Here we search for a band gap of 2.50 eV, within 0.20 eV, among 10 crystals of space group C2/m that contain oxygen. Candidates are calculated one at a time with PBE in CP2K.

The table below lists the formation energy for each candidate, taken from earlier calculations.

| candidate | formation energy (eV/atom) |
|---|---|
| Hf3SnO8 | -3.0311 |
| Li2AlCoO4 | -2.1118 |
| VIr3O8 | -1.1921 |
| SnCO4 | -0.8778 |
| Sr2TaRuO6 | -2.5260 |
| Li2TiO3 | -2.4246 |
| Mg2Zn3O5 | -1.7848 |
| MgV2O6 | -2.4251 |
| LaAlSi2O7 | -2.9358 |
| Sr4MgZnB4O12 | -2.6326 |

To choose the next candidate, we use a trend seen in earlier results for crystals of space group C2/m that contain oxygen: those with a higher formation energy mostly have a smaller band gap. The first candidate is Sr2TaRuO6, and its band gap comes out as 0.00 eV. The value is too low, so we choose Hf3SnO8, which has a lower formation energy of -3.0311 eV/atom. The calculation gives 2.51 eV. The result is within the tolerance, and this crystal is the one the search was after.